This search looked among 14 crystals that contain selenium for one with a maximum zone-centre phonon frequency without LO shift of 779.18 cm⁻¹, within 10.00 cm⁻¹. Candidates were calculated one after another using PBE in VASP 6.6.1.

The table below gives the known mean atomic mass of each candidate.

\begin{tabular}{lr}
\hline
candidate & mean atomic mass (u) \\
\hline
GaCuTeSe (P4/mmm) & 85.0 \\
NaAuSe (Cmme) & 99.6 \\
SiSe2 (I-42d) & 62.0 \\
K2CdSe2O6 (R-3m) & 40.4 \\
PtSnSe4 (Imma) & 104.9 \\
CdPbSeS (P6\_3mc) & 107.7 \\
LiInSe (P4/mmm) & 66.9 \\
Cd4Hg2Se5S (P3m1) & 106.5 \\
Zn4Te2SeS (P3m1) & 78.5 \\
MgCd2Se3 (P3m1) & 81.0 \\
AlAgSeS (Cc) & 61.5 \\
Hg4Te3Se (R3m) & 158.0 \\
Sr2SeO (R-3m) & 67.6 \\
CdPb2Se3 (P-3m1) & 127.3 \\
\hline
\end{tabular}

Among crystals that contain selenium, a higher mean atomic mass mostly went with a lower maximum zone-centre phonon frequency without LO shift in earlier results, and the search made use of this.

1. The first candidate was PtSnSe4, with a maximum zone-centre phonon frequency without LO shift of 220.48 cm⁻¹.
2. The result was below the target, and the next candidate was chosen with a lower mean atomic mass. This was K2CdSe2O6 (40.4 u), which gave 774.47 cm⁻¹.

The value was within the tolerance, so this crystal was taken as the result of the search.